Target: a band gap of 7.464 eV within 0.200 eV. Candidates: 8 crystals that contain silicon. Calculations: HSE06+D3(BJ)-ATM, the unnamed code, one at a time. The geometries used here come from a relaxation with PBE.

Candidates and their known mean atomic mass:

| candidate | structure | mean atomic mass (u) |
|---|---|---|
| SiO2 | C2 | 20.0 |
| Si2GeSnO8 | Pm | 31.3 |
| Hf2Si2PBr | P4mm | 87.3 |
| Si2SnC | R3m | 46.7 |
| Hf2Si2PI | P4mm | 95.2 |
| LuNbSiGeO8 | I-4m2 | 41.4 |
| Si3SnO8 | P2/m | 27.6 |
| SnSiO4 | P-42_1m | 35.1 |

Earlier results for crystals that contain silicon show that those with a higher mean atomic mass mostly have a smaller band gap. This guides the choice among the candidates. The first candidate is SnSiO4. Its band gap: 3.586 eV. The result falls short of the target. Next: SiO2, whose mean atomic mass is lower (20.0 u). Result: 7.421 eV. The target is 7.464 eV, and this crystal meets it. Total: two runs.